## The electron affinity of films that contain oxygen and the search for a target value

This search looked for a crystal among 8 films that contain oxygen with an electron affinity of 4.618 eV, within 0.100 eV. The electron affinity was computed one candidate at a time, with revPBE in Quantum ESPRESSO. All crystals had first been relaxed with PBE, and these structures were then used for the calculations.

From earlier calculations, the band gap of every candidate was already known. These values are listed below.

| candidate | crystal structure | film | band gap (eV) |
|---|---|---|---|
| Zn2CdO3(110) | – | 10 Å, Cd at the surface | 0.5 |
| ZrHfO4(010) | Cmmm | 13.8 Å | 3.5 |
| ZnO(110) | – | 10 Å, Zn at the surface | 1.2 |
| SiO2(001) | rutile | 6.7 Å | 2.4 |
| La2O3(0001) | P-3m1 | 6.2 Å | 3.9 |
| Y2O3(11-20) | P-3m1 | 11.0 Å | 2.7 |
| AlGaO3(100) | – | 12 Å, Al at the surface | 3.1 |
| AlGa2InO6(100) | – | 12 Å, In at the surface | 2.4 |

Earlier results showed a trend for films that contain oxygen: those with a larger band gap mostly had a smaller electron affinity. This guided which candidate was tried.

The first candidate was ZrHfO4(010), with a calculated electron affinity of 3.688 eV. Because the result was too low, the search turned to a smaller band gap. Y2O3(11-20), with a band gap of 2.7 eV, gave 1.435 eV. The result for Y2O3(11-20) did not follow the rule of thumb and moved away from the target. Other factors besides the band gap must have played a part, and the search went on. To bring the value up, a candidate with a smaller band gap was needed. The choice was Zn2CdO3(110), at 0.5 eV, and its result was 4.661 eV. This was the crystal that was being looked for, so the search ended.